The task is to find, among 10 crystals of space group C2/m, one whose density is 6.23 g/cm³ to within 0.10 g/cm³. Each candidate is calculated in turn with PBE in VASP 6.6.1. We do know one thing in advance: the mean atomic mass of each candidate, listed below.

| candidate | mean atomic mass (u) |
|---|---|
| CuSb2 | 102 |
| In3PN2 | 67 |
| ZrNb2N4 | 48 |
| TiTe2 | 101 |
| Fe3CoGe4 | 65 |
| ZrHf2C3 | 81 |
| ZrH5 | 16 |
| PdW2Si5 | 77 |
| RuB4 | 29 |
| La2O3 | 65 |

For crystals of space group C2/m, earlier results give a useful rule: the mean atomic mass and the density mostly rise together, so a higher mean atomic mass points to a higher density. We let this guide the search. We start with Fe3CoGe4. Its density is 7.72 g/cm³. The result is above the target, so the next candidate should have a lower mean atomic mass. We take ZrNb2N4, whose mean atomic mass is 48 u, and get 6.35 g/cm³. That is too high, so we turn to a crystal with a lower mean atomic mass: RuB4, with 29 u. It gives 5.88 g/cm³. After three runs, the search ends without a match. The results so far, together with the rule that guided the search, place the wanted crystal at a mean atomic mass between 29 u and 48 u, but none of the untried candidates falls in that range. The closest result was that of ZrNb2N4, at 6.35 g/cm³.